Goal: find the biaxial strain in the (100) plane at which TiTaVSi6 (P2) has a volume per atom of 13.655 Å³ within 0.030 Å³, using r2SCAN calculations in VASP. Runs are possible only at -1, 0, +1 and +2 %.

With -1 % as the starting point, the value is 13.443 Å³. It is known that stretching a crystal usually gives it more volume. With the current value too low, that points to 0 %, and the run there gives 13.670 Å³.

This falls within the tolerance, so the search for 13.655 Å³ ends with two runs. Exactly 13.655 Å³ would correspond, by interpolation, to about -0.07 %.